The aim of this part of the work was to locate the pressure for which the density of Cu3AsP2Cl2 (Fmm2) equals 3.98 g/cm³ within a tolerance of 0.02 g/cm³. The calculations were carried out with PBE in GPAW. Since runs are possible only at 0, 1.5, 3, 4.5 and 6 GPa, the answer is restricted to these values.

The first calculation, at 1.5 GPa, gives 4.10 g/cm³. It is known that pressure raises the density. As the current result was too high, this pointed to 0 GPa as the next setting, and the run there gave 3.98 g/cm³. The result is thus within the tolerance, and the search concluded after two runs in total.